Suppose we need Mn3IrN (Pm-3m) with a lattice parameter a of 5.5561 Å, within 0.0070 Å. Which share of Ir replaced by Ag achieves this? Calculations with PBE in Quantum ESPRESSO will tell. Calculations are available only at the following settings: 0, 33.3, 66.7 and 100 %.

Starting at 66.7 %, the calculation yields 5.6169 Å. So far the value is above the target. A second point at 0 % gives 5.5173 Å. The linear estimate from the last two runs is about 26 %. Taking the nearest setting, 33.3 %, we find 5.5592 Å. Since this result is within the tolerance of the target, no further run is needed.